Searching crystals of space group Imm2 for a given longitudinal speed of sound

The task is to find, among 12 crystals of space group Imm2, one whose longitudinal speed of sound is 5.308 km/s to within 0.070 km/s. Each candidate is calculated separately with PET-OMAD-S in UPET 0.3.1.

From earlier calculations we know the mean nearest-neighbour distance of each candidate. These values are collected below.

<table>
<tr><th>candidate</th><th>mean nearest-neighbour distance (Å)</th></tr>
<tr><td>Ga2InAs2P</td><td>2.4181</td></tr>
<tr><td>Ga5SbAs4</td><td>2.4689</td></tr>
<tr><td>Ga2InSb3</td><td>2.6732</td></tr>
<tr><td>In3AsP2</td><td>2.5590</td></tr>
<tr><td>BeCd2SeS2</td><td>2.3583</td></tr>
<tr><td>Hg5Te4S</td><td>2.6979</td></tr>
<tr><td>Al2In3Sb3N2</td><td>2.4005</td></tr>
<tr><td>AlGa4As5</td><td>2.4529</td></tr>
<tr><td>Ga3AsP2</td><td>2.3671</td></tr>
<tr><td>Al3AsP2</td><td>2.3808</td></tr>
<tr><td>In5SbAs4</td><td>2.6534</td></tr>
<tr><td>Cd3SeS2</td><td>2.5399</td></tr>
</table>

Among crystals of space group Imm2, a larger mean nearest-neighbour distance mostly goes with a lower longitudinal speed of sound, according to earlier results. We use this to choose the next candidate.

For the first candidate, In5SbAs4, the calculation gives 3.799 km/s. The result is below the target. We therefore turn to a crystal with a smaller mean nearest-neighbour distance, namely Ga5SbAs4 (2.4689 Å), and obtain 4.486 km/s. Since the value is too low, we choose Ga3AsP2, whose mean nearest-neighbour distance is smaller, at 2.3671 Å. Its result is 5.310 km/s. The result for Ga3AsP2, 5.310 km/s, lies within the allowed range around 5.308 km/s. The search took three runs.